The target is a mean nearest-neighbour distance of 2.5807 Å for HfSn2Se2S4 (single layer), within 0.0020 Å. The setting to vary is biaxial strain in its plane. Each run uses PET-MAD-S 1.6 in UPET. The settings at which a calculation may be performed are restricted to -2.4, -1.2, 0, +1.2 and +2.4 %.

A first calculation at 0 % gives 2.5919 Å.

So far the result was too high. It is known that stretching a crystal usually moves its atoms apart. That pointed to -2.4 % as the next setting. The run gave 2.5710 Å.

A linear estimate puts the target near -1.3 %. The nearest setting available is -1.2 %. There the result is 2.5813 Å.

The target is 2.5807 Å, and this is within the tolerance. We stop here.